## Selection of films that contain arsenic with a given ionisation energy

We search 10 films that contain arsenic for an ionisation energy of 5.52 eV, within 0.02 eV, calculating one candidate at a time with PBEsol in VASP 6.6.1.

The following table gives each candidate with its mean nearest-neighbour distance, taken from earlier calculations.

| candidate | crystal structure | film | mean nearest-neighbour distance (Å) |
|---|---|---|---|
| AlIn2SbAs2(11-20) | P3m1 | 8.6 Å | 2.5728 |
| In5As4P(11-20) | R3m | 8.6 Å | 2.5927 |
| Al2In3Sb4As(11-20) | R3m | 4.4 Å | 2.6364 |
| Ga5SbAs4(11-20) | R3m | 8.1 Å | 2.4600 |
| Al2InAsP2(100) | Imm2 | 8.0 Å | 2.3890 |
| B2SbAs(11-20) | R3m | 3.5 Å | 2.0336 |
| Al2Ga3SbAs4(11-20) | R3m | 4.1 Å | 2.4254 |
| Al5AsP2N2(11-20) | R3m | 3.6 Å | 2.0843 |
| Al3In2As5(100) | Imm2 | 6.2 Å | 2.4893 |
| AlGaAsN(11-20) | R3m | 3.5 Å | 1.9668 |

The choice is guided by earlier results for films that contain arsenic, in which a larger mean nearest-neighbour distance mostly coincides with a lower ionisation energy.

We start with Al2InAsP2(100), which gives 5.44 eV. This lies below the target. With its smaller mean nearest-neighbour distance of 2.0843 Å, Al5AsP2N2(11-20) is calculated next and gives 5.48 eV. The result falls short of the target. The next candidate therefore has a smaller mean nearest-neighbour distance: B2SbAs(11-20) (2.0336 Å), which gives 5.14 eV. Against the rule of thumb, the value for B2SbAs(11-20) departs from the target. The mean nearest-neighbour distance is therefore only a partial guide, and the search continues. Being below the target, this calls for a smaller mean nearest-neighbour distance. AlGaAsN(11-20), at 1.9668 Å, gives 5.51 eV. This crystal satisfies the tolerance and is the one looked for, and the search concludes after four runs.